### Which of the crystals that contain sulfur came closest to the wanted longitudinal speed of sound

In this example we had 13 crystals that contain sulfur and wanted to find one with a longitudinal speed of sound of 2.8 km/s, within 0.1 km/s. We calculated the longitudinal speed of sound with PBEsol in GPAW 26.7.0, one candidate at a time. For each candidate, the volume per atom was available from earlier calculations, and we gathered these values into the table below.

| candidate | structure | volume per atom (Å³) |
|---|---|---|
| MgHg2SeS2 | I-4m2 | 25.6 |
| Zn3CdSe3S | R3m | 22.8 |
| NaLiS | P6_3/mmc | 17.5 |
| CdHg2Te2S | P3m1 | 31.2 |
| LiIrS2 | P-3m1 | 15.6 |
| ZnAlCdAgS4 | I-4 | 21.2 |
| Na3AsS4 | P-42_1c | 21.4 |
| AgGaS2 | P-4m2 | 21.2 |
| Hg2TeS | P3m1 | 29.9 |
| Cs2PtS2 | Immm | 28.0 |
| ScCdPS | R3m | 24.9 |
| Ge4TeSeS2 | Cm | 21.7 |
| CaMoS4 | I4_1/a | 23.1 |

Among crystals that contain sulfur, a larger volume per atom had mostly gone together with a lower longitudinal speed of sound in earlier results. This pattern helped us decide which candidate to try. We started with Na3AsS4. Its longitudinal speed of sound was 3.7 km/s. We were above the target. Following the rule of thumb, we tried MgHg2SeS2, whose volume per atom of 25.6 Å³ is larger. The result was 3.5 km/s. This was too high, so next we chose a crystal with a larger volume per atom: Hg2TeS, whose volume per atom is 29.9 Å³. It gave 2.9 km/s. Its result fell within the tolerance of the target, and we ended the search after three runs.